Which of the crystals that contain mercury has the wanted band gap

We seek, among 16 crystals that contain mercury, one with a band gap of 1.009 eV (tolerance 0.090 eV). Candidates are calculated one by one with HSE06@PBE in GPAW. The crystal structures had previously been relaxed with PBEsol.

Each candidate's mean atomic mass is already available and is listed here.

| candidate | mean atomic mass (u) |
|---|---|
| HfHgO3 (R32) | 85 |
| MgHgS2 (P6_3mc) | 72 |
| Cd5HgSeS5 (P3m1) | 83 |
| Ga2HgPb2O6 (R-3m) | 77 |
| Cd2HgS3 (I-4m2) | 87 |
| Hf2ZnHgO6 (R3) | 72 |
| AlHgBiTe4 (I-4) | 135 |
| MgHgTe2 (R3m) | 120 |
| Mg3Hg3SeS5 (P31m) | 76 |
| Hg4SiS6 (Cc) | 93 |
| MgZnHgSe3 (Cm) | 88 |
| MgZnHg2Te4 (Pmm2) | 125 |
| HgF2 (rutile) | 80 |
| MgHgAs2O7 (C2) | 44 |
| RbKHgO2 (Cmcm) | 71 |
| Ba2CdHgO4 (Pmn2_1) | 81 |

We are guided by earlier results for crystals that contain mercury: where the mean atomic mass is higher, the band gap is mostly smaller.

Starting with MgHgS2, the calculated band gap is 1.719 eV. Too high, so Cd2HgS3 is tried next, with its higher mean atomic mass of 87 u. Result: 1.434 eV. Too high. We therefore take Hg4SiS6, whose mean atomic mass is higher (93 u), and obtain 1.272 eV. The result is too high, so a crystal with a higher mean atomic mass comes next: MgHgTe2, with a mean atomic mass of 120 u. It gives 0.998 eV. This is the crystal we were looking for, so the search ends here.